Calculations with r2SCAN+D3(BJ) in VASP 6.6.1 are used to identify which of 10 point defects in crystals that contain sulfur has a change in volume per atom of −1.1 %, to within 0.1 %. They are done one candidate at a time.

The table below lists the distance to the site's neighbours of every candidate, taken from earlier calculations.

```
candidate,crystal structure,defect,mean distance to neighbours (Å)
Mo2SeS3,P2_1/m,16.7% P,2.392
Ga3Se2S,P3m1,"P-doped, cell of 36 atoms",2.292
Mo2TeSeS2,P3m1,"Br-doped, cell of 24 atoms",2.660
WS2,P6_3/mmc,"Nb-doped, cell of 24 atoms",2.436
W2Te2SeS,P3m1,"Br-doped, cell of 24 atoms",2.632
WSnSeS3,P3m1,"Br-doped, cell of 24 atoms",2.638
ReWMo2S8,Pmm2,6.25% P,2.427
WMoS4,Pmma,"P-doped, cell of 24 atoms",2.407
TaS2,R3m,"Sb-doped, cell of 24 atoms",2.845
TaMoSeS3,P3m1,"I-doped, cell of 24 atoms",2.834
```

Among point defects in crystals that contain sulfur, a larger distance to the site's neighbours has mostly been found together with a larger change in volume per atom in earlier results. The search makes use of this.

The first candidate is I-doped TaMoSeS3, and its change in volume per atom comes out as 3.6 %. This is too high, so a crystal with a smaller distance to the site's neighbours is chosen next: P-doped Ga3Se2S, with a distance to the site's neighbours of 2.292 Å. It gives −1.4 %. Too low. We move to a larger distance to the site's neighbours and take P-doped WMoS4, whose distance to the site's neighbours is 2.407 Å. The result is −0.8 %. According to a straight line through the last two points, the target lies at a distance to the site's neighbours of about 2.349 Å. The remaining candidate closest to this is Mo2SeS3 with 16.7% P (2.392 Å), giving −1.1 %. Since this is within the tolerance, this crystal is the one that was looked for.